Searching crystals that contain aluminium for a crystal with a chosen band gap

Which of 10 crystals that contain aluminium has a band gap of 3.9 eV, within 0.1 eV? To find out, the band gap is calculated with PBE+rVV10L in VASP, one candidate at a time. The geometry of each crystal came from an earlier relaxation with PBE, a method other than the one used for the values here.

Each candidate comes with a known mean atomic mass, collected in the table below.

```
candidate,structure,mean atomic mass (u)
AlN,wurtzite,20.5
Al4Ir3,C2/m,97.8
AlIn7As2P6,C2,72.9
AlInO3,R32,38.0
Al7Ni,Cmmm,30.9
AlGaIn2AsP3,Cm,61.8
Sr2NbAlO6,P4/mmm,39.1
Al2Ga3In3N8,Cm,45.0
Al2NiPt,Pmn2_1,76.9
Al2AsP,C2,40.0
```

Past results for crystals that contain aluminium suggest that a higher mean atomic mass mostly comes with a smaller band gap. The search leans on that tendency when picking candidates.

For AlInO3, the first crystal tried, the result is 2.3 eV.

The result falls short, which calls for a crystal with a lower mean atomic mass. The choice falls on AlN, at 20.5 u, and the calculation gives 3.9 eV.

That falls inside the tolerance, so this is the crystal the search set out to find.